**On the dependence of the lattice parameter b of GaIn2As3 (Cm) on share of In replaced by Al**

Calculations with PET-OMat-S, run in UPET, are used to locate the share of In replaced by Al at which the lattice parameter b of GaIn2As3 (Cm) comes to 8.218 Å, with a tolerance of 0.020 Å. Calculations are available at 0, 12.5, 62.5, 75 and 100 % and at no other settings.

We begin at 100 %, where the calculation yields 7.786 Å. Since the first run sat at a limit of the range and undershot, the remaining candidates all lie on one side. Of these, 75 % comes next, with a result of 7.883 Å. The last step went in the right direction but not far enough, so the next run goes further, to 62.5 %. It gives 7.938 Å.

Since the value moved towards the target without getting there, 12.5 %, further in the same direction, is tried next and gives 8.158 Å. That step was in the right direction, though too short. Going on to 0 % gives 8.219 Å. Since this falls within the tolerance, the search is complete.